A search through crystals of two elements for a specific effective hole mass

We have 8 crystals of two elements and want the one whose effective hole mass is 0.393 mₑ, give or take 0.040 mₑ. Each candidate is calculated separately with LDA in FLEUR MaX-R8.1. Before these calculations, the structures had been relaxed with a different method, HSE06. Here are the band gaps of the candidates, taken from calculations done before:

```
candidate	structure	band gap (eV)
ZnS	wurtzite	1.869
PbTe	rock salt	0.699
SrO	CsCl type	2.663
BeO	P4_2/mnm	7.200
BeSe	NiAs type	0.511
Nb2O5	C2/m	2.329
SnS2	Fd-3m	1.084
BeTe	zinc blende	1.880
```

Looking at earlier results for crystals of two elements, the ones with a larger band gap mostly show a larger effective hole mass, so the band gap serves as a guide in the choice.

The first candidate is BeO, and its effective hole mass comes out at 1.201 mₑ.

That is too high, so the next candidate should have a smaller band gap: SrO, with 2.663 eV. It gives 0.734 mₑ.

The result is above the target, so I moved to a crystal with a smaller band gap, namely SnS2 (1.084 eV). That gives 0.877 mₑ.

So SnS2 didn't follow the trend. Its result is further off, and the band gap is evidently not all that counts. We are above the target, so I chose BeSe, which has a smaller band gap (0.511 eV). The calculation gives 0.383 mₑ.

So this crystal is the one, found after four runs.